# Search over biaxial strain in the (001) plane for a chosen mean nearest-neighbour distance of CdSiGeSnO7 (P1)

The question is which biaxial strain in the (001) plane brings the mean nearest-neighbour distance of CdSiGeSnO7 (P1) to 1.7569 Å, within 0.0010 Å. Each run uses SevenNet-0+D3(BJ) in SevenNet. Available settings for runs: -2, -1, 0, +1 and +2 %, and none in between.

Run one: 0 %, with 1.7669 Å. The value so far is too high. Since stretching a crystal usually moves its atoms apart, the next run uses -2 %, which gives 1.7566 Å. That is close enough to 1.7569 Å, within tolerance, so no further run is made. Interpolation between the runs gives about -1.94 % for exactly 1.7569 Å.